### Locating the strain along [100] under uniaxial stress at which TiWO5 (Pmm2) attains a target volume per atom

This search seeks the strain along [100] under uniaxial stress for which TiWO5 (Pmm2) has a volume per atom of 11.57 Å³, with a tolerance of 0.01 Å³. Each run is a PET-OMAD-S+D3(BJ) calculation performed in UPET 0.3.1. Calculations are available only at the following settings: -1.2, 0, +1.2 and +2.4 %.

A first calculation is made at 0 % and returns 11.66 Å³. The result up to this point is too high. Given that stretching a crystal usually gives it more volume, the setting −1.2 % is examined next. It gives 11.57 Å³. The target of 11.57 Å³ is thereby met within the tolerance, and the search stops here.